The goal is a minimum direct gap of 2.40 eV, within 0.01 eV, for ZnTe (zinc blende). The setting to adjust is the thickness of a film with (110) faces, and each run uses HSEsol in VASP. Before these calculations, the structures had been relaxed with another method, PBE. Runs can only be set up at the following settings: 6.6, 8.7, 10.9 and 13.1 Å.

The search begins at 8.7 Å, which gives 2.54 eV. With the result above the target and only one run done, the direction is unclear. A run at 10.9 Å gives 2.40 eV. That is close enough to 2.40 eV to lie within the tolerance, so the search stops after two runs.